Selection from crystals that contain oxygen by effective hole mass

For 11 crystals that contain oxygen, the aim was to find one with an effective hole mass of 0.47 mₑ, within 0.06 mₑ. The effective hole mass was obtained one candidate at a time, with LDA in CP2K. Structural relaxation had been carried out beforehand with r2SCAN. The band gap of each candidate is known from earlier calculations and is listed below.

```
candidate	band gap (eV)
ScAlMgO4 (R3m)	4.254
ZrSnPb2O6 (Amm2)	2.083
BiBrO (Pnma)	2.505
Ga2O3 (R-3c)	2.600
ZrTiO4 (R-3m)	1.671
Zr2Al2O7 (C2/m)	3.479
MgZnGe2O4 (Cm)	1.151
Zn5CdO6 (Cm)	0.354
Zn2Cd3Sn3O8 (C2)	0.808
ScZnInO4 (R3m)	1.689
MgCdO2 (P4/nmm)	0.588
```

Among crystals that contain oxygen, earlier results indicate that the effective hole mass is mostly larger where the band gap is larger. This served as a guide in the search. The first calculation was done for ScAlMgO4 and gave an effective hole mass of 1.96 mₑ. The result exceeded the target, and MgZnGe2O4, whose band gap was 1.151 eV, was chosen for its smaller band gap. It gave 0.83 mₑ. To bring the result down, Zn5CdO6 was taken next, as its band gap of 0.354 eV is smaller. It gave 0.26 mₑ. The last two results, joined by a straight line, reach the target at a band gap of about 0.648 eV. The candidate nearest to this, MgCdO2 (0.588 eV), gave 0.69 mₑ. The search has been stopped without a match. From the results so far and the rule that guided the search, the wanted crystal should have a band gap between 0.354 eV and 0.588 eV, but none of the untried candidates falls in that range. The closest result was that of Zn5CdO6, with 0.26 mₑ.